Question: at which biaxial strain in the (001) plane does the mean nearest-neighbour distance of Si5Sn2Pb (Pm) reach 2.495 Å, within 0.001 Å? Answered with PBE calculations in VASP. The available settings are 0, +1.2, +2.4 and +3.6 %, and no runs can be made at other values.

First run at 0 %: 2.465 Å. Current value: too low. It is known that stretching a crystal usually moves its atoms apart. This points to +1.2 % as the next setting, and it gives 2.475 Å. A straight line through the last two runs reaches the target at about +3.6 %. Nearest available setting: +3.6 %, giving 2.494 Å. This meets the target within the tolerance, and no further runs are needed.

The full set of runs follows, in order of execution.

| strain (%) | mean nearest-neighbour distance (Å) |
|---|---|
| 0 | 2.465 |
| 1.2 | 2.475 |
| 3.6 | 2.494 |